**Finding the pressure that gives PbZrO3 (cubic perovskite) a chosen mean nearest-neighbour distance**

Below, the pressure is varied for PbZrO3 (cubic perovskite) until its mean nearest-neighbour distance lies within 0.0020 Å of 2.1932 Å. The calculations were done in GPAW with PBEsol. Calculations are available only at the following settings: 0, 4, 8 and 12 GPa.

A first calculation at 8 GPa yields 2.2063 Å. Given that the value is too high and that pressure usually brings the atoms closer together, the appropriate next setting is 12 GPa. It yields 2.1924 Å. This meets the target within the tolerance. In total the search took two runs. Between the runs, the value should pass exactly 2.1932 Å at about 11.77 GPa, judging by interpolation.